The task was to find the biaxial strain in the (010) plane that brought the volume per atom of Ti3NbSi2C2 (Pmm2) to 13.380 Å³, within 0.020 Å³. Calculations were done with PET-OMAD-S in UPET. The available runs covered -0.5, 0, +0.5 and +1 % and no other settings.

The first run, at +0.5 %, gave 13.585 Å³.

The result so far was too high. It is known that stretching a crystal usually gives it more volume, so −0.5 % was chosen next and gave 13.385 Å³. It was within the tolerance, so the search stopped there.